Calculations with GFN1-xTB in tblite 0.8.0 are used to find the strain along [010] under uniaxial stress that brings the volume per atom of Al8AsP7 (Pmm2) to 21.61 Å³ within 0.02 Å³. Only the following settings can be evaluated: -1, 0, +1 and +2 %.

The first run, at +1 %, gives 21.55 Å³.

The value so far is too low. Since stretching a crystal usually gives it more volume, the next run uses +2 %, which gives 21.65 Å³.

The neighbouring settings +1 % and +2 % give results on either side of 21.61 Å³, and both miss the tolerance. The best available setting is therefore +2 %, with 21.65 Å³. On a straight line between the two results, the target corresponds to about +1.6 %.